Among 11 crystals of space group R3m that contain palladium, one with a Debye temperature of 337 K (tolerance 2 K) is sought. Each candidate is calculated in turn with EAM in LAMMPS 22 Jul 2025. Mean nearest-neighbour distance for each candidate, from earlier calculations:

```json
[
  {"candidate": "Ni2PdPt", "mean nearest-neighbour distance (Å)": 2.5429},
  {"candidate": "Fe2Co2Pd", "mean nearest-neighbour distance (Å)": 2.5324},
  {"candidate": "CoNi2Pd2", "mean nearest-neighbour distance (Å)": 2.5798},
  {"candidate": "CoNi2Pd", "mean nearest-neighbour distance (Å)": 2.5127},
  {"candidate": "Ni4PdPt2", "mean nearest-neighbour distance (Å)": 2.5550},
  {"candidate": "FeNiPdPt", "mean nearest-neighbour distance (Å)": 2.5590},
  {"candidate": "FeCo2Pd2", "mean nearest-neighbour distance (Å)": 2.5581},
  {"candidate": "Co2NiPd2", "mean nearest-neighbour distance (Å)": 2.5506},
  {"candidate": "CoNi3Pd4", "mean nearest-neighbour distance (Å)": 2.5997},
  {"candidate": "Fe2CoPd", "mean nearest-neighbour distance (Å)": 2.5476},
  {"candidate": "FeNi2Pd", "mean nearest-neighbour distance (Å)": 2.5232}
]
```

The choice is guided by earlier results for crystals of space group R3m that contain palladium: a larger mean nearest-neighbour distance mostly means a lower Debye temperature.

The first run, for CoNi2Pd2, gives 328 K. Too low. Next is FeNiPdPt, whose mean nearest-neighbour distance is smaller (2.5590 Å). Result: 293 K. FeNiPdPt moves away from the target, so mean nearest-neighbour distance is not the only factor. Continuing. Since the value is too low, the search moves to a smaller mean nearest-neighbour distance. The next candidate is CoNi2Pd, with 2.5127 Å. It gives 362 K. A linear estimate places the target near a mean nearest-neighbour distance of 2.5295 Å. Of the remaining candidates, Fe2Co2Pd (2.5324 Å) is closest and yields 337 K. This is the crystal sought. The search took four runs.